# Searching crystals of space group C2/c for a wanted density

Let's search 8 crystals of space group C2/c for one whose density comes to 3.930 g/cm³, within 0.090 g/cm³, calculating one candidate at a time with MACE-MPA-0 in MACE 0.3.16. The table gives the mean atomic mass for all the candidates, known beforehand.

\begin{tabular}{lr}
\hline
candidate & mean atomic mass (u) \\
\hline
LiNbO3 & 29.6 \\
NaInSi2O6 & 29.0 \\
LiTaO3 & 47.2 \\
AgSbS2 & 73.4 \\
Zr2NbN3 & 52.9 \\
Cu2GeO2 & 46.3 \\
RbBiO2 & 81.6 \\
LiZn2O3 & 30.9 \\
\hline
\end{tabular}

Going by earlier results for crystals of space group C2/c, those whose mean atomic mass is higher mostly have a density that is higher. That steers the next pick.

Our first calculation is for LiZn2O3, which comes to 5.352 g/cm³. The result exceeds the target, and the search turns to a lower mean atomic mass. The choice is NaInSi2O6, at 29.0 u, which yields 3.971 g/cm³. This is the crystal that meets 3.930 g/cm³, and we stop.